## Density of Ga2InP3 (P3m1) as a function of biaxial strain in the (0001) plane

At which biaxial strain in the (0001) plane does the density of Ga2InP3 (P3m1) reach 4.46 g/cm³, within 0.01 g/cm³? PBEsol calculations in VASP 6.6.1 are used to find out. Calculations are available only at -2.25, -1.5, -0.75 and 0 %.

Starting from 0 % gives 4.41 g/cm³. The value so far is too low. Since stretching a crystal usually lowers its density, the next run uses −1.5 %, which gives 4.51 g/cm³. A straight line through the last two runs reaches the target at about −0.75 %. The nearest available setting is −0.75 %, which gives 4.45 g/cm³. This is within the tolerance, so the search ends after three runs.